The target is a volume per atom of 15.46 Å³ ± 0.02 Å³ for TiGa (P4/mmm). The biaxial strain in the (001) plane is varied and each setting is evaluated with PBEsol in GPAW. Calculations are available only at the following settings: 0, +0.8, +1.6 and +2.4 %.

At 0 %, the initial calculation yields 15.20 Å³. It is known that stretching a crystal usually gives it more volume. As the value so far is too low, the search moves to +0.8 %, which gives 15.33 Å³. The linear estimate is +1.60 %. The nearest setting, +1.6 %, is calculated next and gives 15.45 Å³. This lies within the tolerance, and the search ends.